# Tuning the density of Sr3Zr2HfO9 (P4/mmm) by strain along [001] under uniaxial stress

At which strain along [001] under uniaxial stress does Sr3Zr2HfO9 (P4/mmm) reach a density of 5.97 g/cm³, within 0.01 g/cm³? We answer this with r2SCAN calculations in VASP 6.6.1. Any run has to use one of -1, 0, +1 and +2 %.

The first run, at 0 %, gives 6.01 g/cm³. So far the result is too high. Given that stretching a crystal usually lowers its density, +2 % is the natural next step, and it gives 5.93 g/cm³. Linearly, the last two runs point to about +1.0 %. Running at +1 %, the nearest available, yields 5.97 g/cm³. Since this falls within the tolerance, no further run is needed.

The following table gives each run in turn, from first to last.

| strain (%) | density (g/cm³) |
|---|---|
| 0 | 6.01 |
| 2 | 5.93 |
| 1 | 5.97 |